Calculations with HSE06, done in VASP 6.6.1, are used to find the strain along [100] under uniaxial stress at which the mean nearest-neighbour distance of HfCd2Cu4SnS8 (Amm2) comes to 2.3772 Å, within a tolerance of 0.0005 Å. For reference, the available settings are -1.6, -0.8, 0, +0.8 and +1.6 %, and no others.

We begin at +0.8 %, which gives 2.3798 Å. A value that is too high calls for a change of setting, and stretching a crystal usually moves its atoms apart. The next choice is 0 %, with a result of 2.3772 Å. This lies within the tolerance, so the search ends after two runs.